This exercise finds the share of Se replaced by S giving In2TeSe (single layer) a band gap of 0.96 eV, within 0.02 eV. All runs are PBE+D3(BJ) calculations in GPAW 26.7.0 with local orbitals. The crystal structures were relaxed with PBEsol before these calculations. The choice of settings is limited to 0, 25, 50, 75 and 100 %.

At 75 %, the first calculation yields 1.02 eV. Too high, but a single point does not tell the direction. The second run, at 50 %, gives 1.10 eV. From the last two runs, a linear estimate gives roughly 94 %. The nearest setting is 100 %, with a result of 0.96 eV. The value is close enough to the target, so the search ends after three runs.